**Finding the strain along [111] under uniaxial stress that gave Zr3Sn (Fm-3m) a set density**

The question was at which strain along [111] under uniaxial stress the density of Zr3Sn (Fm-3m) came to 7.522 g/cm³, within 0.007 g/cm³. This was answered by PBEsol calculations in VASP. Settings available for the runs: 0, +1.5, +3 and +4.5 %. Nothing in between could be run.

The series began at +1.5 %, with a result of 7.570 g/cm³.
Result too high. Because stretching a crystal usually lowers its density, the search moved to +4.5 %, which returned 7.469 g/cm³.
Fitting a straight line to the last two runs gave about +2.9 %. The closest setting on hand, +3 %, was run next and gave 7.519 g/cm³.
This result was close enough to the target of 7.522 g/cm³, within the tolerance, and the search was finished.